Search among crystals that contain sulfur for a crystal with a prescribed minimum direct gap

It was to be determined which of 11 crystals that contain sulfur has a minimum direct gap of 0.977 eV within 0.070 eV. Candidates were calculated one after the other using SIESTA 5.4.2 at the LDA level. The crystal structures had been relaxed beforehand with HSE06.

The following table lists the candidates together with their known mean atomic mass.

| candidate | structure | mean atomic mass (u) |
|---|---|---|
| GaCd2CuS4 | I-42m | 60.79 |
| ZnS | P3m1 | 48.72 |
| CdS | P3m1 | 72.23 |
| ZnHgS2 | R3m | 82.52 |
| K2S3 | Cmc2_1 | 34.88 |
| GaCuS2 | I-42d | 49.35 |
| Zn2Cd2SeS3 | R3m | 66.34 |
| ZnGa2CdCu2S6 | P1 | 53.06 |
| ZnCdCu4Sn2S8 | C2 | 57.87 |
| ZnS | P6_3mc | 48.72 |
| Ag2GeS3 | Cmc2_1 | 64.09 |

Earlier results for crystals that contain sulfur show that those with a higher mean atomic mass mostly have a smaller minimum direct gap. This is used to guide the choice of candidates.

For K2S3, calculated first, the result was 1.293 eV. A result above the target was obtained, so ZnS (P3m1) was selected, having a higher mean atomic mass of 48.72 u. The calculation gave 2.098 eV. The result for ZnS (P3m1) moved away from the target, contrary to the rule of thumb. The mean atomic mass is therefore not the only factor, and the search was continued. Since the last result was too high, a candidate with a higher mean atomic mass was taken. For CdS (72.23 u), 1.021 eV was obtained. This crystal is therefore the one that was sought, and the search is ended.